The aim is to find the thickness of a film with (110) faces at which the mean nearest-neighbour distance of GeN2 (Pa-3) reaches 1.5659 Å, within 0.0020 Å. This is determined by calculations with PBEsol in the unnamed plane-wave code. The set of admissible settings is restricted to 5, 6.6, 8.3 and 9.9 Å.

An initial calculation at 8.3 Å yields 1.5776 Å. The target has been exceeded. A second point is needed to determine the direction, so a run at 5 Å follows, giving 1.5428 Å. With the target bracketed by 5 Å and 8.3 Å, the setting 6.6 Å between them is chosen next. The result is 1.5647 Å. This result is within the tolerance, and the search ends after three runs.